# Adjusting biaxial strain in the (100) plane to set the density of Ni8Si7Ge (Pm)

The aim was a density of 6.317 g/cm³ for Ni8Si7Ge (Pm), with a tolerance of 0.020 g/cm³, reached by varying the biaxial strain in the (100) plane. All runs were done in VASP at the PBEsol level. Runs were available for -3, -1.5, 0, +1.5 and +3 %, and only for these.

At 0 %, the starting point, the result was 6.400 g/cm³. It is known that stretching a crystal usually lowers its density. With the value too high, +1.5 % was chosen next and gave 6.315 g/cm³. Since this met the target within the tolerance, the search was complete after two runs. Exactly 6.317 g/cm³ corresponded to about +1.46 %, by interpolation between the runs.